At which biaxial strain in the (0001) plane does the mean nearest-neighbour distance of Mg2ScSe3F (P-6m2) reach 2.594 Å, to within 0.002 Å? We answer this with CHGNet 0.3.0 calculations in the chgnet package. Only the settings -1.5, 0, +1.5 and +3 % are available for runs.

The search begins with a run at +3 %, which gives 2.601 Å. The value so far is too high. Since stretching a crystal usually moves its atoms apart, the next run uses 0 %, which gives 2.581 Å. A straight line through the two latest results hits the target at about +1.9 %. The closest setting is +1.5 %, with a result of 2.594 Å. That is within the tolerance, which ends the search after three runs.

The following table gives each of these runs in turn, from first to last.

| strain (%) | mean nearest-neighbour distance (Å) |
|---|---|
| 3 | 2.601 |
| 0 | 2.581 |
| 1.5 | 2.594 |